Here the search runs over 11 films that contain indium: the aim is an ionisation energy of 6.3 eV, within 0.1 eV, and each candidate is calculated on its own with PBE+D3 in CP2K. Each structure had first been relaxed with PBE, a separate method from that used for the calculations themselves. Previous calculations supply the band gap of all the candidates, gathered in the table below.

```
candidate          crystal structure                     film  band gap (eV)
InCuSe2(110)                   I-42d                    4.2 Å           1.19
GaInAsN(11-20)                   R3m                    5.6 Å           0.17
AlGaInAs3(010)                     –  10 Å, As at the surface           0.80
Ga2In3P5(100)                  I-4m2                    4.1 Å           1.41
GaInSb2(11-20)                  P3m1                    4.5 Å           1.34
AlGaInN3(11-20)                 P3m1                    8.2 Å           0.88
Al2Ga2InSb5(100)                Imm2                    6.7 Å           0.19
InN(11-20)                  wurtzite                    3.6 Å           1.10
InHO2(100)                    Pmn2_1                    6.7 Å           1.58
Al4InN5(10-10)                     –  14 Å, In at the surface           0.75
Ga2In2AsP3(11-20)                R3m                   10.2 Å           1.00
```

Earlier results for films that contain indium show that those with a larger band gap mostly have a higher ionisation energy as well, which helps to guide the choice.

First up is Al4InN5(10-10): its ionisation energy comes out at 4.7 eV.

Since the value is below the target, a crystal with a larger band gap comes next. Ga2In3P5(100), whose band gap is 1.41 eV, yields 5.5 eV.

The result falls short, pointing to a crystal with a larger band gap. We take InHO2(100), at 1.58 eV, and obtain 6.7 eV.

That brings the search to a close, empty-handed. Both the rule used to pick candidates and the results in hand indicate that the crystal sought would have a band gap in the range from 1.41 eV to 1.58 eV. There is, though, no candidate yet to be tried within that range. Across all three runs, the nearest figure was 6.7 eV, for InHO2(100).